Finding the share of Cu replaced by Ni that gives AlCu3 (Fm-3m) a chosen density of states near the Fermi level

At which share of Cu replaced by Ni does the density of states near the Fermi level of AlCu3 (Fm-3m) reach 0.431 states/eV per atom, within 0.030 states/eV per atom? This section answers the question with LDA calculations in VASP 6.6.1. The crystal structures were relaxed beforehand with PBE, a different method from the one used for these calculations. The runs can only be made at the following settings: 0, 16.7, 41.7, 91.7 and 100 %.

We start at 91.7 %. This gives 0.818 states/eV per atom.
We are above the target, but one run cannot tell us the direction. A second run at 100 % gives 0.918 states/eV per atom.
If we draw a straight line through the last two results, it meets the target at roughly 59.6 %. We use the closest setting, 41.7 %, and obtain 0.434 states/eV per atom.
This meets the tolerance, and the search finishes.

The runs discussed above are gathered in the following table, listed in the order they were carried out.

| share replaced (%) | DOS within 0.4 eV of the Fermi level (states/eV per atom) |
|---|---|
| 91.7 | 0.818 |
| 100 | 0.918 |
| 41.7 | 0.434 |